To find the biaxial strain in the (001) plane at which SrFeO2 (P4/mmm) has a density of 5.49 g/cm³ (within 0.01 g/cm³), I ran PBEsol calculations in GPAW. Only 0, +0.8, +1.6 and +2.4 % are available as settings for the runs.

The first run is at 0 % and gives 5.64 g/cm³.

So far the value is too high. The next setting follows from the fact that stretching a crystal usually lowers its density, which points to +1.6 %. Its result is 5.54 g/cm³.

Drawing a straight line through the last two results gives roughly +2.40 %. The next run is at +2.4 %, the nearest available setting, and gives 5.49 g/cm³.

That meets the target within the tolerance, and the search ends there.